Runs with HSE06 in VASP 6.6.1 are used to find the share of As replaced by P at which Al2SbAs (Pmm2) reaches a band gap of 1.17 eV. A deviation of up to 0.02 eV is accepted. The structures used here come from an earlier relaxation with PBEsol. Calculations are available only at 0, 33.3, 66.7 and 100 %.

At 100 %, the first run gives 0.86 eV. The first run used an extreme setting. Its value was too low. Only settings on one side remain. The next run uses 66.7 %. It gives 1.01 eV. The last two runs define a straight line. It meets the target at about 31 %. The next run is at 33.3 %, the nearest available setting, and gives 1.16 eV. This is within the tolerance. The search ends here.